Using PBEsol in Quantum ESPRESSO 7.5, we search for the biaxial strain in the (100) plane at which the volume per atom of Ir3WO8 (C2/m) equals 10.78 Å³, give or take 0.01 Å³. Since calculations could be done at -1.5, -0.75, 0, +0.75 and +1.5 % only, the question must be answered among these values.

At +0.75 %, the starting point, the result is 10.81 Å³. Because stretching a crystal usually gives it more volume and the current value is too high, the search moves to 0 %. The result there is 10.78 Å³. This is within the tolerance, so the search ends here.